Goal: find the strain along [100] under uniaxial stress at which the volume per atom of ScNb3 (P2/m) reaches 19.028 Å³, within 0.008 Å³. Calculations with PBE in CP2K 2026.2 are used to answer this. Only -3, -2, -1 and 0 % are available as settings for the runs.

First run at 0 %: 19.175 Å³. Current result is too high, and stretching a crystal usually gives it more volume. That points to -2 %, which comes out at 19.075 Å³. Fitting a straight line to the last pair of runs points to about -2.9 %. At -3 %, the nearest setting on offer, the result is 19.025 Å³. Close enough to 19.028 Å³. Done after three runs.

All runs described above are listed below in the order they were made.

| strain (%) | volume per atom (Å³) |
|---|---|
| 0 | 19.175 |
| -2 | 19.075 |
| -3 | 19.025 |